Solution: choosing the biaxial strain in the (100) plane that gives CoNiGe2 (Pmc2_1) its wanted density of states near the Fermi level

Sought is the biaxial strain in the (100) plane that brings the density of states near the Fermi level of CoNiGe2 (Pmc2_1) to 0.29 states/eV per atom, to within 0.01 states/eV per atom, as calculated with r2SCAN in the unnamed code. The setting must be one of -1, 0, +1 and +2 %, as no other runs are possible.

A first calculation at 0 % yields 0.27 states/eV per atom. Too low so far. A second run at +2 %, needed to see the direction, gives 0.36 states/eV per atom. Between 0 % and +2 % the result crosses the target, so the next run is at +1 %. It gives 0.32 states/eV per atom. Conclusion: no setting meets the target. 0 % and +1 % are neighbours, and the target of 0.29 states/eV per atom falls between their results without either coming within the tolerance. Closest is 0 % at 0.27 states/eV per atom, and linear interpolation puts the target near +0.4 %.